The aim is to find, among 12 crystals that contain barium, a crystal whose band gap is 0.80 eV within 0.10 eV. Each candidate is calculated in turn with PBEsol in FLEUR. Structure relaxation had been done separately with r2SCAN.

The table gives the known mean atomic mass for every candidate.

| candidate | structure | mean atomic mass (u) |
|---|---|---|
| BaCaZr2O6 | I-42m | 46 |
| Ba2YNbO6 | Fm-3m | 55 |
| BaMg2Sb2 | P-3m1 | 86 |
| Ba2PbO4 | I4/mmm | 78 |
| BaZrAl2O6 | P4/mmm | 38 |
| BaCdAsF | P4/nmm | 86 |
| Ba2TaBiO6 | C2/m | 76 |
| BaNiIr2 | R3m | 145 |
| BaZn2Ni | R3m | 82 |
| Ba2SnPbO6 | P4/mmm | 70 |
| Ba2HfS4 | I4/mmm | 83 |
| Ba2HfTiO6 | P4/mmm | 60 |

Among crystals that contain barium, a higher mean atomic mass mostly goes with a smaller band gap. This is known from earlier results. We use it to choose the next candidate.

Candidate 1 is BaZrAl2O6. Its band gap is 1.70 eV.

The value lies above the target. The next choice is Ba2HfTiO6, with a higher mean atomic mass of 60 u. It gives 1.82 eV.

Ba2HfTiO6 does not follow the rule of thumb, as its result moved away from the target. Other factors besides the mean atomic mass play a role. Since the value is too high, Ba2HfS4 is taken next for its higher mean atomic mass of 83 u. The result is 0.77 eV.

This crystal is the one that was sought. Its value matches the target of 0.80 eV within the tolerance.